# Target band gap: a search over crystals that contain nitrogen

Among 12 crystals that contain nitrogen, which reaches a band gap of 2.5 eV to within 0.2 eV? Calculations with VASP at the SCAN level, one crystal at a time, decide it. Relaxation of the structures was done earlier with rev-vdW-DF2. The mean atomic mass is already known for all candidates:

| candidate | mean atomic mass (u) |
|---|---|
| Al4B2P3N3 (P3m1) | 22.04 |
| In4B2P3N3 (P3m1) | 51.32 |
| BN (P6_3/mmc) | 12.41 |
| AlB2N3 (R-3c) | 15.10 |
| Ga3InSbN3 (P3m1) | 60.97 |
| BN (P-6m2) | 12.41 |
| B2SbN3 (R-3c) | 30.90 |
| B6PN5 (P-62m) | 13.82 |
| AlBN2 (Pmma) | 16.45 |
| SnPbNF (Amm2) | 89.73 |
| B7SbN8 (Amm2) | 19.34 |
| Al2B4PN5 (P3m1) | 16.52 |

The choice is guided by earlier results for crystals that contain nitrogen: where the mean atomic mass is higher, the band gap is mostly smaller. The search begins with In4B2P3N3, at 0.0 eV. Too low. Next is Al2B4PN5, with the lower mean atomic mass of 16.52 u, giving 0.0 eV. Since the value is too low, we pick BN (P6_3/mmc) with its lower mean atomic mass (12.41 u) and obtain 4.0 eV. Since the value is too high, we pick AlBN2 (Pmma) with its higher mean atomic mass (16.45 u) and obtain 2.8 eV. No untried candidate has a mean atomic mass between 16.45 u and 16.52 u, the range indicated by the results and the search rule. The search therefore ends after four runs without a match, with AlBN2 (Pmma) closest at 2.8 eV.